**Cs4SnS4 (P-43m): finding the share of S replaced by Te that gives a chosen band gap**

We seek the share of S replaced by Te at which the band gap of Cs4SnS4 (P-43m) comes to 2.11 eV, within 0.10 eV. Each run is a calculation with PBE in CP2K. The crystal structures had been relaxed beforehand with a different method, PBEsol. The settings open to calculation are 0, 25, 50, 75 and 100 %.

We begin at 50 %. The result is 1.61 eV. With the value below the target, a probe at 75 % follows. It returns 1.39 eV.

The last step went the wrong way. The next run is on the other side, at 25 %, and gives 1.90 eV. A straight line through the last two runs reaches the target at about 4 %. The nearest available setting is 0 %, and it gives 2.42 eV. The settings 0 % and 25 % are neighbours in the list of those available. The target of 2.11 eV lies between their results. Neither result falls within the tolerance. The closer of the two is 25 %, with 1.90 eV. A straight line between the two results reaches the target at about 15 %.